Sought is the strain along [010] under uniaxial stress at which Co5NiRu (Cm) has a uniaxial stress of 5.2 GPa, within 0.6 GPa. Calculations with PET-OMat-S in UPET 0.3.1 are used. Only -2.4, -1.2, +1.2 and +2.4 % are supported as settings for new runs.

Starting at −2.4 %, the result is −6.9 GPa. It is known that more stretching needs more tensile stress. With the current value too low, −1.2 % was therefore chosen next, and −3.2 GPa was obtained. From a straight line through the last two results, the target is expected at about +1.5 %. The run at +1.2 %, the nearest possible, gives 2.8 GPa. A linear estimate from the last two runs puts the target near +2.2 %. At +2.4 %, the closest setting available, 5.3 GPa is obtained. With 5.3 GPa at +2.4 %, the 5.2 GPa target is reached after four runs.